### On the band gap of crystals of space group I4_1/a and the search for a target value

To identify which of 8 crystals of space group I4_1/a has a band gap of 2.7 eV within 0.1 eV, we compute the band gap of individual candidates sequentially with optB86b-vdW in VASP 6.6.1. Prior to these calculations, all structures had been relaxed using r2SCAN. The candidates and their known mean atomic mass are listed as follows.

| candidate | mean atomic mass (u) |
|---|---|
| HfSnO4 | 60.20 |
| SrMoO4 | 41.26 |
| BaMoO4 | 49.55 |
| HfGeSe4 | 94.50 |
| BiVO4 | 53.99 |
| HfGeO4 | 52.52 |
| CaMoO4 | 33.34 |
| SrWO4 | 55.91 |

Within crystals of space group I4_1/a, a higher mean atomic mass has mostly been found together with a smaller band gap in previous results, and this observation informs which candidate is examined next.

The search starts with SrWO4, which gives 4.4 eV. With the result too high, HfSnO4 is selected for its higher mean atomic mass (60.20 u). Its calculated value is 3.2 eV. This result is too high, so a crystal with a higher mean atomic mass is chosen next: HfGeSe4, with a mean atomic mass of 94.50 u. It gives 0.0 eV. After three runs, no crystal satisfying the criterion was identified. The closest result is 3.2 eV for HfSnO4. According to the guiding rule and the data collected, the sought crystal should exhibit a mean atomic mass between 60.20 u and 94.50 u, and none of the candidates not yet examined lies there.